**GaP (zinc blende): finding the biaxial strain in the (001) plane that gives the wanted strain normal to the plane**

Using PET-OMAD-S in UPET, I searched for the biaxial strain in the (001) plane at which GaP (zinc blende) has a strain normal to the plane of −1.53 %, to within 0.20 %. The available runs cover -1.6, -0.8, +0.8 and +1.6 % and nothing in between.

Starting at −0.8 %, I obtain 0.74 %. At this point the value was too high, and it is known that a crystal that is stretched in a plane usually gets thinner across it. Following that, I tried +0.8 %, which gave −0.82 %. The linear estimate from the last two points is +1.53 %. I take +1.6 % as the nearest available setting. It gives −1.60 %. That is close enough, so no further runs were needed.

For reference, here are all the runs from this entry, in the order they were made.

```
strain (%)  normal strain (%)
−0.8                     0.74
0.8                     −0.82
1.6                     −1.60
```